At which pressure does the change in volume per atom of GaAl3N4 (P-43m) reach -7.28 %, within 0.30 %? This is determined by calculations with CHGNet 0.3.0 in the chgnet package. No settings other than 4, 8, 12 and 16 GPa were considered in the calculations.

A first run is made at 4 GPa. It gives -1.85 %. A value that was too high was obtained in the first run, which used one of the two extreme settings. The remaining candidates all lay on one side, and 8 GPa was taken next. The result was -3.85 %. The target is estimated at about 14.9 GPa by a straight line through the two latest runs. The nearest setting that can be used is 16 GPa, and it gives -7.39 %. The deviation from the target is within the tolerance. The search was therefore closed.